We determine at what strain along [001] under uniaxial stress the volume per atom of GaAl3N4 (P-4m2) comes to 10.753 Å³ within a tolerance of 0.005 Å³. The calculations are carried out with PET-OMAD-S in UPET 0.3.1. The setup permits computations at 0, +1, +2 and +3 %, and no further settings are included in the series.

The search opens with a run at 0 %, which gives 10.714 Å³. As the current result is too low and stretching a crystal usually gives it more volume, the search continues on the side this indicates, with +1 %. That run gives 10.750 Å³. With this value inside the tolerance, the search is complete after two runs.